### Which of the crystals that contain hafnium has the formation energy we are after?

Using PBEsol in GPAW, we look for a crystal with a formation energy of −1.330 eV/atom, within 0.100 eV/atom, among 9 crystals that contain hafnium. The candidates are calculated one by one.

For each candidate, the mean nearest-neighbour distance is known from earlier calculations, as shown in the table.

| candidate | structure | mean nearest-neighbour distance (Å) |
|---|---|---|
| Ca2HfSnO6 | P4/mmm | 2.1795 |
| Zr3Hf5N8 | Cm | 2.2474 |
| SrHfAl2O6 | P4/mmm | 1.9787 |
| HfTa3 | P-6m2 | 2.9187 |
| Zr2HfWC4 | Cm | 2.2379 |
| ZrHfC2 | P4/nmm | 2.3099 |
| HfGa2Co2 | I4/mmm | 2.4249 |
| HfIn3N4 | Pm-3m | 2.3267 |
| Zr2HfTiS8 | P-42m | 2.4449 |

For crystals that contain hafnium, a larger mean nearest-neighbour distance mostly goes with a higher formation energy, according to earlier results. This helps us decide which candidate to try. We start with HfTa3. Its formation energy is 0.296 eV/atom. Too high. Next is Zr2HfTiS8, whose mean nearest-neighbour distance is smaller, at 2.4449 Å. Its result is −1.340 eV/atom. This lies within the tolerance of the target, so we have found our crystal.